Crystals of three elements screened for a wanted mean nearest-neighbour distance

We searched 13 crystals of three elements for one with a mean nearest-neighbour distance of 2.804 Å, within 0.030 Å. Each candidate was calculated in turn with SevenNet-0 in SevenNet 0.13.0. The known mean atomic mass of every candidate is listed below.

| candidate | structure | mean atomic mass (u) |
|---|---|---|
| SiCO4 | P6_3 | 17 |
| Al6PN5 | Cm | 22 |
| YAlIr | Imma | 103 |
| RbNa3F4 | Imma | 29 |
| Cd2SnO4 | Pbam | 58 |
| SiSnC2 | R3m | 43 |
| FeCo3Ni4 | P2/m | 58 |
| NaNbO2 | P-3m1 | 37 |
| CoNiPt2 | Pmmm | 127 |
| CdSiBi2 | I-42d | 140 |
| WMo3N4 | C2/m | 66 |
| Ni2AgAu | Pmm2 | 106 |
| Nb3MoO8 | Cmmm | 42 |

The choice of candidates followed a trend from earlier results for crystals of three elements. In these, the mean atomic mass and the mean nearest-neighbour distance mostly rise together.

Al6PN5 was calculated first. It gives 1.940 Å.

The result falls short of the target. Ni2AgAu, with its higher mean atomic mass of 106 u, gives 2.661 Å.

A straight line through the last two results puts the target at a mean atomic mass of about 123 u. Of the remaining candidates, CoNiPt2 comes nearest (127 u). It gives 2.649 Å.

CoNiPt2 does not follow the rule of thumb, since its result lies further from the target. The mean atomic mass is not the only factor. To raise the result, we chose CdSiBi2, whose mean atomic mass is higher (140 u). This gives 2.791 Å.

It is therefore the crystal we were looking for. The search took four runs.